## Progress on adjusting share of As replaced by P to bring the lattice parameter c of AlGaSbAs (P3m1) to a target value

The question for AlGaSbAs (P3m1) is at which share of As replaced by P its lattice parameter c reaches 6.87 Å, within 0.01 Å. We answer it with PBE+D3(BJ) calculations in GPAW 26.7.0. The available settings are 0, 33.3, 66.7 and 100 %, and any answer must come from this list.

Our first calculation was done at 66.7 %. It gives 6.79 Å. Too low, and with one run we do not know in which direction to change the setting. The second run, at 100 %, gives 6.75 Å. The last two runs define a straight line that crosses the target at about 0 %. At 0 %, the closest setting we can use, the result is 6.87 Å. The value is within the tolerance, and we stopped the search at this point, after three runs in total.

The table below lists all runs described above, in the order in which they were made.

| share replaced (%) | c (Å) |
|---|---|
| 66.7 | 6.79 |
| 100 | 6.75 |
| 0 | 6.87 |